# Which of the crystals that contain silicon has the wanted minimum direct gap

Target: a minimum direct gap of 1.9 eV, within 0.2 eV. Candidates: 10 crystals that contain silicon. Each is calculated in turn with revPBE in ABINIT. The crystal structures were relaxed beforehand with PBEsol. The mean atomic mass of each candidate is already known:

```
candidate          mean atomic mass (u)
LiSi2N3 (Cmc2_1)                  17.52
SiGe3 (P-4m2)                     61.49
SiC (zinc blende)                 20.05
Si3N4 (P31c)                      20.04
HfSiO4 (Cmmm)                     45.10
ZrSiO4 (Cmmm)                     30.55
TiSiO4 (Cmmm)                     23.32
Al2SiO5 (Cmcm)                    20.26
SiO2 (rutile)                     20.03
K2SiO3 (Cmc2_1)                   25.71
```

Among crystals that contain silicon, a higher mean atomic mass has mostly gone with a smaller minimum direct gap in earlier results. The choice follows this trend.

The search starts with SiGe3, which gives 0.7 eV. The last result is too low. A lower mean atomic mass points to HfSiO4 (45.10 u), which gives 2.0 eV. A match. Search finished after two runs.